### Identifying a crystal among crystals of four elements with a required band gap

Which of 10 crystals of four elements has a band gap of 2.573 eV, within 0.100 eV? The band gap is calculated for one candidate at a time with PBEsol in Quantum ESPRESSO. The structures used here are those obtained from an earlier relaxation with PBE. For all candidates, the mean atomic mass is available in advance, as follows.

```json
[
  {"candidate": "NaLaHf2O6 (Amm2)", "mean atomic mass (u)": 61.49},
  {"candidate": "CoNi2RuSi8 (P4/mmm)", "mean atomic mass (u)": 41.84},
  {"candidate": "Sr2RuPbO6 (I4/m)", "mean atomic mass (u)": 57.95},
  {"candidate": "NaLiTa2O6 (Amm2)", "mean atomic mass (u)": 48.78},
  {"candidate": "YScSi2O7 (C2)", "mean atomic mass (u)": 27.46},
  {"candidate": "Fe2Ni3Pd2Ru (Pmm2)", "mean atomic mass (u)": 75.21},
  {"candidate": "CdHgSeS (P3m1)", "mean atomic mass (u)": 106.01},
  {"candidate": "TaSi2Ge2C (P3m1)", "mean atomic mass (u)": 65.73},
  {"candidate": "NaYZr2O6 (Amm2)", "mean atomic mass (u)": 39.03},
  {"candidate": "Mg2SiGeN4 (Pc)", "mean atomic mass (u)": 25.67}
]
```

Earlier results for crystals of four elements show that those with a higher mean atomic mass mostly have a smaller band gap. This relation guides the choice of the next candidate.

The search starts with NaYZr2O6, and the result is 3.367 eV.

The result is too high, so a crystal with a higher mean atomic mass is taken next: NaLiTa2O6, with a mean atomic mass of 48.78 u. It gives 2.530 eV.

Since the value is sufficiently close to the target of 2.573 eV, this is the crystal that was being looked for. The search required two runs.